Target: transverse speed of sound of 3.7 km/s (tolerance 0.1 km/s). Candidates: 11 crystals that contain nickel. Method: PET-OMat-S+D3(BJ), UPET 0.3.1, one candidate per run.

Earlier calculations give the following mean nearest-neighbour distance for each candidate.

```
candidate       structure  mean nearest-neighbour distance (Å)
Lu3NiPt2Bi3          Imm2                                 2.77
K4MgNi3F12          Im-3m                                 2.18
HfNiSi       half-Heusler                                 2.47
LuNiSb       half-Heusler                                 2.68
LuNiBi       half-Heusler                                 2.73
Ti2NiPtSi2         Pmc2_1                                 2.40
LuY2Ni3Sb3           P3m1                                 2.68
K2NiCl4            P4/mmm                                 2.48
Y2Ni2SiTe             R3m                                 2.59
LuNiP        half-Heusler                                 2.50
K4Mg3NiF12          Im-3m                                 2.17
```

For crystals that contain nickel, earlier results indicate that the transverse speed of sound is mostly lower where the mean nearest-neighbour distance is larger. Candidates are selected accordingly.

1. For LuY2Ni3Sb3, the first candidate, the calculation gives 2.9 km/s.
2. Since the value is below the target, Ti2NiPtSi2 is chosen for its smaller mean nearest-neighbour distance (2.40 Å). Result: 3.5 km/s.
3. Below target. A candidate with a smaller mean nearest-neighbour distance is taken: K4MgNi3F12, mean nearest-neighbour distance = 2.18 Å, giving 3.4 km/s.
4. For K4MgNi3F12, the deviation from the target increased despite the trend in mean nearest-neighbour distance. The rule of thumb does not hold in every case. Since the value is below the target, K4Mg3NiF12 is chosen for its smaller mean nearest-neighbour distance (2.17 Å). Result: 3.7 km/s.

This crystal is the one that was looked for.